Screening crystals that contain silicon for a target minimum direct gap

Here we search among crystals. There are 13 crystals that contain silicon to choose from. We want a minimum direct gap of 5.56 eV (within 0.20 eV). Each calculation uses VASP with LDA and covers one candidate. Keep in mind where the structures come from. They were relaxed earlier with PBEsol. The table below lists the mean atomic mass of each candidate. These values are already known.

| candidate | structure | mean atomic mass (u) |
|---|---|---|
| Si3Ge4Sn | Pmm2 | 61.7 |
| Si2Ge | C2/m | 42.9 |
| LaNbSi2O8 | I-4m2 | 34.7 |
| SnSiO4 | Cmmm | 35.1 |
| Si3GeO8 | Immm | 23.7 |
| Si11Ge3 | R3m | 37.6 |
| Si3GeSn | Cm | 55.1 |
| Si9Ge | Cm | 32.5 |
| TiSiO4 | Pmn2_1 | 23.3 |
| SiO2 | P2_1/c | 20.0 |
| SiO2 | C222_1 | 20.0 |
| ZrSi2Ge3N8 | Pm | 34.1 |
| SiO2 | Pna2_1 | 20.0 |

We can use a trend seen in crystals that contain silicon. Those with a higher mean atomic mass mostly have a smaller minimum direct gap.

1. Candidate one is ZrSi2Ge3N8, with a result of 2.33 eV.
2. Since the value is too low, a crystal with a lower mean atomic mass is chosen next. This is SiO2 (P2_1/c), with 20.0 u, and it gives 5.51 eV.

So this is the crystal that matches the target of 5.56 eV. The search ends.